Which of the crystals of three elements has the wanted effective hole mass

optB88-vdW calculations in VASP 6.6.1 are run one candidate at a time to find which of 11 crystals of three elements has an effective hole mass of 0.43 mₑ, within 0.03 mₑ. Values of the band gap from earlier calculations are collected below for all candidates.

| candidate | structure | band gap (eV) |
|---|---|---|
| ScTlS2 | P6_3/mmc | 0.95 |
| GaBP2 | P-4m2 | 0.49 |
| ZrSiC2 | P6_3mc | 0.86 |
| PbTiO3 | cubic perovskite | 1.64 |
| YGaN2 | R-3m | 1.67 |
| InBN2 | R3m | 0.81 |
| BiSeS | C2/m | 0.65 |
| AlSiSe | R-3m | 1.25 |
| MgTiO3 | R3c | 3.33 |
| PbTiO3 | P4mm | 1.76 |
| KAuBr2 | P-3m1 | 0.91 |

Among crystals of three elements, a larger band gap has mostly gone with a larger effective hole mass in earlier results. The search uses this as a guide.

Starting with YGaN2, the effective hole mass comes out as 0.68 mₑ. AlSiSe follows, as its band gap of 1.25 eV is smaller and the last result was too high. The result is 0.35 mₑ. Drawing a straight line through the last two results points to a band gap of about 1.35 eV. PbTiO3 (cubic perovskite), with 1.64 eV, is nearest among those left and gives 0.45 mₑ. With the target of 0.43 mₑ met within the tolerance, this crystal is the one that was looked for.